The pressure at which KCl (rock salt) has a bulk modulus of 53.53 GPa (tolerance 2.00 GPa) is determined from a series of PBEsol calculations with VASP 6.6.1. Calculations are available only at 0, 2, 4 and 8 GPa.

Starting at 0 GPa, the value obtained is 18.61 GPa. Run 1 was placed at a boundary setting and returned a value below the target. All remaining candidates lie on one side of it. The next run, at 4 GPa, returned 36.96 GPa. The straight line through the previous two results meets the target at roughly 7.6 GPa, so the next run is at 8 GPa, the closest setting available. It gives 53.69 GPa. The deviation from the target 53.53 GPa is within the tolerance, so the search stops here.